**Finding the isotropic strain that gives SrTiO3 (cubic perovskite) a wanted minimum direct gap**

The aim is to find the isotropic strain at which SrTiO3 (cubic perovskite) has a minimum direct gap of 2.09 eV, to within 0.01 eV. Runs are made with LDA in the unnamed code. The calculations are limited to 0, +0.6, +1.2, +1.8, +2.4 and +3 %, and no other settings are possible.

Run 1 is at 0 %. It gives 2.17 eV. First run: extreme setting, value too high. Only the settings on one side remain, so +1.2 % comes next. Result: 2.14 eV. A straight line through the last two runs reaches the target at about +3.20 %. The nearest available setting is +3 %, which gives 2.07 eV. Drawing a straight line through the last two points puts the target near +2.49 %. We run at +2.4 %, the closest setting, and get 2.09 eV. That is close enough to the target 2.09 eV, and the search ends after four runs.